Matching a wanted minimum direct gap within films with (010) faces that contain nitrogen

This section looks for a minimum direct gap of 1.151 eV, within 0.100 eV, among 11 films with (010) faces that contain nitrogen. We compute the minimum direct gap of each candidate separately, with PBEsol in VASP 6.6.1.

Earlier calculations provide the mean nearest-neighbour distance for each candidate, as listed in the table.

| candidate | crystal structure | film | mean nearest-neighbour distance (Å) |
|---|---|---|---|
| Sc3In2N5(010) | Immm | 6.9 Å | 2.23 |
| ZnSiN2(010) | Pna2_1 | 9.4 Å | 1.78 |
| KCSN(010) | Pbcm | 9.9 Å | 1.70 |
| K4C4S3N4O(010) | – | 13 Å, O at the surface | 1.70 |
| YAl2InN4(010) | – | 12 Å, Y at the surface | 1.96 |
| Al2GaN3(010) | – | 14 Å, Al at the surface | 1.87 |
| GaAlN2(010) | Pmc2_1 | 10.9 Å | 1.87 |
| Ga3AlN4(010) | Cm | 7.9 Å | 1.87 |
| InAlN2(010) | Pmc2_1 | 17.3 Å | 1.95 |
| Zr3Si3N6Cl2F4(010) | – | 7 Å, Cl at the surface | 1.80 |
| Sc4InN5(010) | Immm | 6.8 Å | 2.20 |

Among films with (010) faces that contain nitrogen, earlier results link a larger mean nearest-neighbour distance to a smaller minimum direct gap in most cases. This guides the search.

1. The search begins with K4C4S3N4O(010), which gives a minimum direct gap of 4.330 eV.
2. This lies above the target. We therefore try Sc4InN5(010), whose mean nearest-neighbour distance is larger, at 2.20 Å. Its result is 0.749 eV.
3. Too low. The next candidate should have a smaller mean nearest-neighbour distance. YAl2InN4(010), at 1.96 Å, gives 0.961 eV.
4. Since the result is too low, InAlN2(010) comes next. Its mean nearest-neighbour distance of 1.95 Å is smaller. The calculation gives 1.164 eV.

This crystal meets the target of 1.151 eV. No more candidates need testing.